I want the pressure at which FeNiPt2 (P4/mmm) has a density of 15.39 g/cm³, to within 0.02 g/cm³. The runs are SevenNet-l3i5 calculations in SevenNet. I can only run the calculations at 0, 1.5, 3 and 4.5 GPa.

Starting point: 4.5 GPa, giving 15.49 g/cm³.

The value so far is too high. Since pressure raises the density, I moved to 1.5 GPa, which gives 15.28 g/cm³.

A straight line through the last two runs reaches the target at about 3.1 GPa. The nearest available setting is 3 GPa, which gives 15.39 g/cm³.

Close enough to 15.39 g/cm³. I stop the search after three runs.